**Selection from films with (11-20) faces on the basis of ionisation energy**

Which of 12 films with (11-20) faces has an ionisation energy of 5.8 eV, within 0.1 eV? Candidates are calculated one by one, using PBEsol in Quantum ESPRESSO. Earlier calculations give the following values of band gap for the candidates.

\begin{tabular}{lrrr}
\hline
candidate & crystal structure & film & band gap (eV) \\
\hline
AlGaO3(11-20) & R3m & 7.7 Å & 2.17 \\
AlAs(11-20) & wurtzite & 10.0 Å & 1.49 \\
GaInO3(11-20) & R3c & 7.9 Å & 1.45 \\
ZnCdSeS(11-20) & P3m1 & 4.0 Å & 2.55 \\
Cd5Te2SeS2(11-20) & R3m & 4.3 Å & 1.97 \\
Al2Ga2InP5(11-20) & R3m & 3.9 Å & 1.93 \\
Li4NCl(11-20) & R-3m & 5.4 Å & 1.40 \\
Li2TaSbO6(11-20) & R-3 & 7.8 Å & 2.12 \\
Al2Ga2InAs5(11-20) & R3m & 6.1 Å & 0.23 \\
MgZnSeS(11-20) & P3m1 & 7.9 Å & 2.62 \\
InBSbN(11-20) & P3m1 & 7.2 Å & 0.20 \\
AlInSbAs(11-20) & R3m & 6.5 Å & 0.20 \\
\hline
\end{tabular}

For films with (11-20) faces, previous results indicate that the ionisation energy is mostly higher where the band gap is larger. The choice of the next candidate follows this trend.

We began with AlAs(11-20), which gives 5.5 eV.

This is below the target, so a crystal with a larger band gap was chosen next: Al2Ga2InP5(11-20), whose band gap is 1.93 eV. It gives 5.8 eV.

That matches the target of 5.8 eV, so this is the crystal being looked for.